Worked solution: a target band gap among crystals of space group Cc

Question: which of these 12 crystals of space group Cc reaches a band gap of 3.20 eV, within 0.20 eV? I answer it by calculating candidates one by one with HSE06@PBE in GPAW. All structures were first relaxed with PBEsol, and I used them as they were.

Below is the mean atomic mass of every candidate, known before the search.

| candidate | mean atomic mass (u) |
|---|---|
| Si3Ge3N8 | 30 |
| GaAgTeSe | 96 |
| Al2S3 | 30 |
| BaPCl | 68 |
| Zn3AlGaN4 | 39 |
| SiS2 | 31 |
| SiGeN2O | 29 |
| Ga3AlN4 | 37 |
| SiSe2 | 62 |
| HfSi2N4 | 42 |
| Si5GeN8 | 23 |
| ZnSiS3 | 38 |

Earlier results for crystals of space group Cc show that those with a higher mean atomic mass mostly have a smaller band gap. I use this to choose the next candidate. First I calculate BaPCl: 1.57 eV. Since that falls short, I pick HfSi2N4, with the lower mean atomic mass of 42 u. Its result is 3.18 eV. The result is within the tolerance, so this is the crystal I wanted.